### Finding the share of I replaced by Br that gives BiSeI (Pnma) the wanted lattice parameter a

Here we search for the share of I replaced by Br at which the lattice parameter a of BiSeI (Pnma) equals 8.81 Å to within 0.02 Å, using r2SCAN in VASP. The workflow supports runs at 0, 25, 50, 75 and 100 % and at no other settings.

To begin with, we calculate at 50 % and get 8.77 Å. Too low so far. Since one run gives no direction, we add a run at 75 % and get 8.47 Å. Since the last step made things worse, the next run is on the other side, at 0 %, and it gives 8.95 Å. Following a straight line through the last two runs, the target falls at about 22 %. So the next run is at 25 %, the nearest available setting, giving 8.87 Å. The search ends without a match. Results for 25 % and 50 %, two neighbouring settings, fall on either side of 8.81 Å, and neither is close enough. The nearest is 50 %, which gave 8.77 Å. Interpolating linearly between them gives about 40 % for the target.